Among films that contain lithium, one crystal with the wanted electron affinity

Among 9 films that contain lithium, a crystal is sought whose electron affinity is 3.0 eV, within 0.1 eV. Each candidate is calculated in turn with PBEsol, using SIESTA 5.4.2. Structural relaxation had been carried out earlier with PBE, not with the method of these calculations.

For each candidate, previous calculations provide the band gap, as shown below.

| candidate | crystal structure | film | band gap (eV) |
|---|---|---|---|
| Rb2LiFeF6(11-20) | P-3m1 | 9.1 Å | 0.7 |
| KLi2PS4(100) | I-42m | 6.5 Å | 2.7 |
| LiBC(11-20) | P6_3/mmc | 4.1 Å | 0.2 |
| LiTaO3(0001) | R-3 | 4.8 Å | 4.4 |
| LiP5(100) | Pna2_1 | 5.3 Å | 0.6 |
| LiAgF2(100) | Pmn2_1 | 6.3 Å | 1.8 |
| Li3AgBrCl3(100) | I4mm | 5.2 Å | 3.4 |
| Li2ZrO3(010) | C2/c | 4.5 Å | 1.7 |
| Li2TaNbO6(11-20) | R-3 | 7.8 Å | 2.6 |

For films that contain lithium, previous results indicate that the electron affinity is mostly smaller where the band gap is larger. Candidates are chosen accordingly. For the first candidate, LiBC(11-20), the electron affinity is found to be 3.5 eV. As the value is above the target, Rb2LiFeF6(11-20) is tried next, having a larger band gap (0.7 eV). It yields 5.0 eV. Against the rule of thumb, Rb2LiFeF6(11-20) lies further from the target. Other factors besides the band gap evidently play a part, and the search goes on. Since the result is too high, Li3AgBrCl3(100) is chosen next for its larger band gap of 3.4 eV. The result is 3.0 eV. This crystal fulfils the requirement. No further candidates are examined.